The search looks among 12 crystals that contain antimony for one with a density of 5.33 g/cm³, to within 0.20 g/cm³. Candidates are calculated one after the other with PBEsol in VASP 6.6.1. Below, each candidate is listed with its mean atomic mass, which is known beforehand.

```
candidate            mean atomic mass (u)
Ag5SbS4 (Cmc2_1)                     78.9
AlIn7Sb5P3 (P3m1)                    95.8
YGeSbTe4 (I-4m2)                    113.4
Ga4In4Sb5As3 (Pmm2)                  98.2
Pt4SbAs7 (R3)                       118.9
Ga4SbAs3 (P3m1)                      78.2
EuPdSb (P6_3/mmc)                   126.7
Al5Sb2As3 (Cm)                       60.3
Sc5Sb2N7 (I-4m2)                     40.5
Ca3Ag2AuSb2P (Pm)                    89.7
ReSb4 (P-1)                         134.7
InBSb2 (P-4m2)                       92.3
```

The choice is guided by a trend seen in earlier results for crystals that contain antimony: those with a higher mean atomic mass mostly show a higher density. First, Ga4In4Sb5As3 is calculated. Its density is 5.59 g/cm³. Since the value is too high, the search turns to a lower mean atomic mass, choosing AlIn7Sb5P3 (95.8 u). It gives 5.25 g/cm³. Since the value is within the tolerance, this crystal is the answer, and no further crystals need to be checked.